This part of the data set asks which of 11 crystals of three elements has a density of 5.740 g/cm³, within 0.200 g/cm³. The density is calculated for one candidate at a time with LDA in SIESTA.

Below, the candidates are listed with their mean atomic mass, which did not need to be calculated for the search.

| candidate | structure | mean atomic mass (u) |
|---|---|---|
| Pb2NCl | P-4m2 | 116.0 |
| InAuSn2 | P4/mmm | 137.3 |
| TaMoSe4 | Cm | 98.8 |
| Zr3HfN4 | P-6m2 | 63.5 |
| LiSbTe2 | Pmma | 96.0 |
| NaSnAs | P6_3mc | 72.2 |
| HfNbO4 | P2_1/c | 55.9 |
| YAl3Ni2 | P6/mmm | 47.9 |
| InAu3Se2 | Pmmm | 143.9 |
| SrSbO3 | cubic perovskite | 51.5 |
| RbYS2 | R-3m | 59.6 |

Among crystals of three elements, earlier results suggest that a higher mean atomic mass mostly goes with a higher density. The search uses this to choose the next candidate.

The first candidate is InAu3Se2, and its density comes out as 9.945 g/cm³. Too high, so the next choice is Zr3HfN4, whose mean atomic mass is lower (63.5 u). The result is 9.156 g/cm³. The last result is too high, so a crystal with a lower mean atomic mass is next: YAl3Ni2, whose mean atomic mass is 47.9 u. It gives 5.316 g/cm³. By a linear estimate from the last two results, the target corresponds to a mean atomic mass near 49.6 u. The closest remaining candidate is SrSbO3 (51.5 u), which yields 5.934 g/cm³. This crystal fits the search, and no further candidates are needed.